## Searching among crystals of two elements for a target longitudinal speed of sound

The task is to find, among 12 crystals of two elements, a crystal with a longitudinal speed of sound of 4.59 km/s, within 0.20 km/s. Candidates are calculated one after another with SevenNet-0 in SevenNet. The volume per atom of each candidate is known from earlier calculations and is listed in the following table.

| candidate | structure | volume per atom (Å³) |
|---|---|---|
| W5Mo3 | P2 | 16.152 |
| SiO2 | P6_222 | 14.019 |
| HfN | WC type | 11.985 |
| CaTe3 | P4/mmm | 32.678 |
| MoC | WC type | 10.521 |
| FeMo7 | Im-3m | 15.462 |
| Cu5Pt3 | P-6m2 | 14.171 |
| SnO2 | Pbca | 13.190 |
| MoO3 | P4/nmm | 14.828 |
| NiTe | NiAs type | 18.484 |
| MoB3 | R-3m | 9.247 |
| InAs | wurtzite | 29.634 |

For crystals of two elements, earlier results indicate that a larger volume per atom mostly goes with a lower longitudinal speed of sound, and the choice of candidates is guided by this.

1. Starting with SiO2, the longitudinal speed of sound is found to be 8.64 km/s.
2. This is too high, so a crystal with a larger volume per atom is chosen next: CaTe3, with a volume per atom of 32.678 Å³. It gives 3.34 km/s.
3. A linear estimate from the last two results suggests a volume per atom of about 28.277 Å³. The closest remaining candidate is InAs, at 29.634 Å³, which yields 3.40 km/s.
4. Since the value lies below the target, NiTe follows, with its smaller volume per atom of 18.484 Å³. It yields 3.89 km/s.
5. This is too low, so a crystal with a smaller volume per atom is chosen next: W5Mo3, with a volume per atom of 16.152 Å³. It gives 4.57 km/s.

The result falls within the tolerance, and the search among the crystals stops here after five runs.